## Finding a target band gap among crystals that contain lanthanum

In this part I wanted to find out which of 9 crystals that contain lanthanum has a band gap of 3.56 eV, within 0.20 eV. I calculated the band gap for one candidate at a time with SCAN in VASP 6.6.1. For the geometry of each crystal I used structures relaxed earlier with PBEsol. I started from the known mean atomic mass of the candidates, listed below.

| candidate | structure | mean atomic mass (u) |
|---|---|---|
| La2AuO4 | I4/mmm | 77.0 |
| LaTaSiGeO8 | I-4m2 | 45.7 |
| La3YAl4O12 | Im-3m | 40.3 |
| KLaTe2 | R-3m | 108.3 |
| LaPb3 | Cu3Au type | 190.1 |
| La2Zr2O7 | Fd-3m | 52.0 |
| LaScIn2O6 | P-3m1 | 51.0 |
| La2AsO2 | I4/mmm | 76.9 |
| La2PbS4 | I-42d | 87.6 |

I chose the next candidate based on earlier results for crystals that contain lanthanum, where a higher mean atomic mass usually comes with a smaller band gap.

The first candidate I calculated was La2AsO2, and its band gap came out as 0.00 eV. To bring the result up, I went to La3YAl4O12, which has a lower mean atomic mass (40.3 u). Its result was 3.86 eV. The straight line through the two most recent results meets the target at a mean atomic mass of about 43.1 u. The nearest candidate still left was LaTaSiGeO8 (45.7 u), which gave 3.50 eV. That meets the target of 3.56 eV within the tolerance, so this is the crystal I wanted, found after three runs.